### Adjustment of biaxial strain in the (001) plane to set the volume per atom of Co3O4 (Fd-3m)

At what biaxial strain in the (001) plane does the volume per atom of Co3O4 (Fd-3m) equal 9.39 Å³ to within 0.02 Å³? This is determined by PET-OMat-S calculations in UPET. The set of permitted settings is restricted to -4.5, -3, -1.5 and 0 %.

Run 1: at −4.5 %, result 9.21 Å³. The setting −1.5 % is chosen next, since the value so far is too low and stretching a crystal usually gives it more volume. The calculation at −1.5 % gives 9.51 Å³.

A straight line through the last two runs reaches the target at about −2.7 %. The nearest available setting is −3 %, which gives 9.38 Å³. The deviation from 9.39 Å³ is within the tolerance. The search is complete after three runs.